Out of 8 crystals that contain bromine, we want the one with an elastic constant C13 of 38.6 GPa within 0.8 GPa. The elastic constant C13 comes from PBEsol calculations in GPAW 26.7.0, done candidate by candidate.

Before starting, it helps to have the formation energy of each candidate at hand. These values come from earlier calculations:

```
candidate     structure  formation energy (eV/atom)
Cs2Mg2I3Br3       P-6m2                     -1.6453
CsSn2AsBr2        P-6m2                     -0.7669
Tl3Br2Cl          P-6m2                     -0.8899
RbZnBr3        P6_3/mmc                     -1.3485
CuAgBr2            P3m1                     -0.3373
CsRbMg2I3Br3      P-6m2                     -1.6157
In3Br2Cl          P-6m2                     -0.6894
K2AgBr3           P-3m1                     -1.3440
```

Earlier results tell us that for crystals that contain bromine, the elastic constant C13 is mostly higher when the formation energy is higher. That guides the choice here.

1. We start with RbZnBr3, which gives 6.1 GPa.
2. Since we fell short, we look for a higher formation energy. CuAgBr2, at -0.3373 eV/atom, gives 39.0 GPa.

That is close enough to 38.6 GPa, and this crystal is the one we were after.